I looked for a crystal among 12 crystals of space group I4/mmm with a Young's modulus of 259.8 GPa, give or take 10.0 GPa. Each candidate was calculated in turn with MACE-MPA-0 in MACE.

Earlier calculations already give the mean nearest-neighbour distance for all candidates. Here they are:

\begin{tabular}{lr}
\hline
candidate & mean nearest-neighbour distance (Å) \\
\hline
SrGa2Pd2 & 2.7191 \\
Sr2TiO4 & 2.1296 \\
BaMg4 & 3.1883 \\
TaPd3 & 2.7830 \\
Mg3Pb2As2O2 & 2.4924 \\
HfTi2N3 & 2.0978 \\
Ti4NbN5 & 2.0882 \\
Sr4Ti2NbSnO12 & 2.1372 \\
Ba2La2CuO6 & 2.2491 \\
Ti3Mo2N5 & 2.1153 \\
Mn5Fe3 & 2.4641 \\
Ce2CoO4 & 2.0878 \\
\hline
\end{tabular}

For crystals of space group I4/mmm, earlier results point to a pattern: a larger mean nearest-neighbour distance usually comes with a lower Young's modulus. That is what I went by here.

First candidate: HfTi2N3, with 361.2 GPa. That is too high, so next is a crystal with a larger mean nearest-neighbour distance: Mn5Fe3, with 2.4641 Å. It gives 228.3 GPa. Since the result is below the target, I picked Ba2La2CuO6, with a smaller mean nearest-neighbour distance of 2.2491 Å. Its result is 112.2 GPa. The result for Ba2La2CuO6 moved away from the target, against the rule of thumb, so mean nearest-neighbour distance is not all that counts. I continued the search. To bring the value up I chose Ti3Mo2N5, with a smaller mean nearest-neighbour distance (2.1153 Å). It gives 260.8 GPa. This crystal fits the target within the tolerance, and I stopped the search after four runs.